Among 10 films that contain germanium, we searched for one with an electron affinity of 3.91 eV to within 0.10 eV. Each candidate was calculated in turn with RPBE as implemented in SIESTA. The calculations used structures that had previously been relaxed with PBEsol. Earlier calculations provide the band gap for every candidate. These values are given in the following table.

```
candidate      crystal structure              film  band gap (eV)
TiGeO4(100)                 Cmmm            12.8 Å          1.587
GeTe(11-20)                  R3m            12.5 Å          0.626
K2GeF6(10-10)              P-3m1             9.7 Å          6.231
Si2GeC(010)                   Cm             6.8 Å          0.331
Si2Ge3Sn(100)              I-4m2   6.1 Å, H-capped          1.184
GeSn(0001)                  R-3m  14.1 Å, H-capped          0.212
GeSn2N4(010)              P2_1/m             8.3 Å          0.163
Si3Ge2(110)                 C2/m   7.7 Å, H-capped          1.605
GeSnO4(001)               P2_1/c             4.9 Å          1.095
MgGeN2(11-20)               P3m1             6.4 Å          1.139
```

Earlier results for films that contain germanium show that those with a larger band gap mostly have a smaller electron affinity. This trend guides the choice of candidates.

The first candidate was Si2Ge3Sn(100), with an electron affinity of 3.19 eV. The value was too low. The next candidate, Si2GeC(010), has a smaller band gap of 0.331 eV, and it gave 4.48 eV. Drawing a straight line through the last two results gives a band gap of about 0.708 eV for the target. We chose GeTe(11-20), at 0.626 eV, and obtained 3.71 eV. The search ended without a match. Given the results so far and the rule that guided the search, the wanted crystal should have a band gap between 0.331 eV and 0.626 eV. None of the untried candidates falls within this interval. The closest result was that of GeTe(11-20), at 3.71 eV.